I want to find the strain along [010] under uniaxial stress at which WTe2 (Pmn2_1) has a density of 9.289 g/cm³, within 0.008 g/cm³. For this, I run r2SCAN+D3(BJ) calculations in VASP. My calculations are restricted to the settings -2, -1, 0, +1 and +2 %, so I cannot evaluate any value in between.

My first calculation is at 0 %, with a result of 9.323 g/cm³.
The result so far is too high. Since stretching a crystal usually lowers its density, I move to +2 %, which gives 9.247 g/cm³.
I estimate the target at about +0.9 % with a straight line through the previous two runs. Running at +1 %, the nearest setting, I obtain 9.284 g/cm³.
That meets the target of 9.289 g/cm³ within the tolerance, and the search ends after three runs.